**Finding the pressure that gives Si4SnC5 (R3m) a chosen mean nearest-neighbour distance**

The target is a mean nearest-neighbour distance of 1.8714 Å for Si4SnC5 (R3m), within 0.0010 Å, and the variable to adjust is the pressure. Each run was a calculation with PET-MAD-S 1.6 in UPET 0.3.1. The calculations were limited to the settings 0, 3, 6, 9 and 12 GPa. Any answer therefore refers to one of these values rather than to a point in between.

At 0 GPa, the first calculation gives 1.9008 Å. It is known that pressure usually brings the atoms closer together. As the result up to this point was too high, this pointed towards 6 GPa, which gave 1.8839 Å. The change was in the right direction but too small, so a run was made further along at 12 GPa, giving 1.8685 Å. Since the target falls between the values at 6 GPa and 12 GPa, I tried 9 GPa, which lies between them, and it gives 1.8760 Å. No setting gave a result within the tolerance. The target of 1.8714 Å lies between the results for 9 GPa and 12 GPa, which are neighbouring settings, but neither is close enough. The nearer of the two is 12 GPa, with 1.8685 Å, and a straight line between the two results reaches the target at about 10.8 GPa.